Which of 10 point defects in crystals that contain titanium had a defect formation energy of 11.64 eV, within 0.50 eV? To find out, we calculated the defect formation energy of one candidate at a time, using PBEsol in VASP. The following table shows the maximum shift of a host atom for each candidate, taken from earlier calculations.

```
candidate	crystal structure	defect	max. shift of a host atom (Å)
Ti	fcc	H interstitial, cell of 28 atoms	0.03
ZrTi3N4	Pm-3m	Ti-on-Zr antisite, cell of 32 atoms	0.05
TiN	NiAs type	Ti vacancy, cell of 47 atoms	0.06
Ti2AlC	P6_3/mmc	Ti vacancy, cell of 31 atoms	0.07
HfTiSi4	Amm2	Ti-on-Hf antisite, cell of 30 atoms	0.06
TiSi2O6	C222	O vacancy (next to 2 Si), cell of 35 atoms	0.35
LiTiS2	P-3m1	S vacancy, cell of 35 atoms	0.34
HfTi4Pb5O15	Cm	Ti vacancy (site 2 of 4), cell of 24 atoms	1.25
TiO2	rutile	Ti vacancy, cell of 23 atoms	0.54
HfTiN2	Pmmn	Hf-on-Ti antisite, cell of 32 atoms	0.04
```

From earlier results we knew that, for point defects in crystals that contain titanium, the defect formation energy mostly rose with the maximum shift of a host atom. So when we needed a higher defect formation energy, we looked at candidates with a larger maximum shift of a host atom. Our first calculation was for the S vacancy in LiTiS2, which gave 3.24 eV. Too low. We moved to a crystal with a larger maximum shift of a host atom and chose the Ti vacancy in HfTi4Pb5O15, at 1.25 Å. Its result was 11.59 eV. Since this matched the target of 11.64 eV closely enough, we had found the crystal we wanted.